Target: a maximum atomic spin moment of 2.848 μB, within 0.020 μB, among 8 crystals that contain iron. Candidates were calculated one by one with BLYP in VASP. Before the calculations, the structures were relaxed using PBE.

Earlier calculations give the density of states near the Fermi level of each candidate:

| candidate | DOS within 0.2 eV of the Fermi level (states/eV per atom) |
|---|---|
| FeNi3 (I4/mmm) | 1.0 |
| FeNiPdPt (Pmmm) | 1.0 |
| FeSnBi2O6 (Cm) | 0.2 |
| Fe2Co2Ni (R3m) | 1.0 |
| FeNi3 (Cu3Au type) | 0.8 |
| FeNi3 (Pmmn) | 0.9 |
| AlFe (CsCl type) | 1.1 |
| Fe4Co3Ni (Im-3m) | 1.1 |

The choice is guided by earlier results for crystals that contain iron: in these, a higher density of states near the Fermi level usually comes with a smaller maximum atomic spin moment.

1. We began with FeNi3 (Pmmn), which gives 2.756 μB.
2. Too low. A lower density of states near the Fermi level should help, so FeNi3 (Cu3Au type) (0.8 states/eV per atom) comes next, giving 2.843 μB.

This crystal matches the target of 2.848 μB, and the search stops.